Target: volume per atom of Zn4CdSe5 (I-4m2) equal to 24.831 Å³, within 0.010 Å³. The strain along [110] under uniaxial stress needed is found from PET-OMat-S calculations in UPET. Only the settings -0.8, 0, +0.8 and +1.6 % are available for calculation.

The search begins at 0 %, which gives 24.798 Å³.

Result so far: too low. It is known that stretching a crystal usually gives it more volume. Accordingly, +0.8 % was run next and gave 24.855 Å³. The results for the neighbouring settings 0 % and +0.8 % enclose the target of 24.831 Å³, but neither lies within the tolerance, so no suitable setting was found. The nearer of the two is +0.8 %, which gave 24.855 Å³. Interpolating linearly, the target is reached at about +0.46 %.